This search looks among 14 films that contain silicon for one with a work function of 4.310 eV, within 0.050 eV. Candidates are calculated one by one with PBEsol in GPAW. The mean nearest-neighbour distance of every candidate is known from earlier calculations. We list them below.

```
candidate	crystal structure	film	mean nearest-neighbour distance (Å)
NbSi2(0001)	P6_222	13.1 Å	2.567
CoPdSiGe(001)	P2_1	4.7 Å	2.293
Ta2NbW3Si3(010)	–	9 Å, Nb at the surface	2.533
HfSi2(001)	Cmcm	3.6 Å	2.492
Si2GeSnC2(100)	Imm2	9.3 Å	2.012
ZrTiSi4(110)	F222	4.3 Å	2.463
Si2GeC(11-20)	R3m	6.7 Å	2.006
Mg2Cu3Si(10-10)	P6_3/mmc	12.9 Å	2.535
HfNiSiGe(100)	Pmn2_1	3.9 Å	2.415
ZrHfSiGe(100)	Pmn2_1	7.6 Å	2.576
MoSi2C3(010)	Imm2	14.4 Å	1.864
WSi2(001)	–	8 Å, Si at the surface	2.555
NiRuSiGe(001)	P2_1	9.3 Å	2.353
Mo5Si2C3(11-20)	–	7 Å, Si at the surface	2.235
```

We choose candidates using a trend in earlier results for films that contain silicon. In these, the work function is mostly smaller when the mean nearest-neighbour distance is larger.

First, CoPdSiGe(001) is calculated. The result is 4.724 eV. This is too high, so the next candidate has a larger mean nearest-neighbour distance: HfSi2(001), with 2.492 Å. It gives 4.295 eV. This matches the target of 4.310 eV. The search stops with this crystal.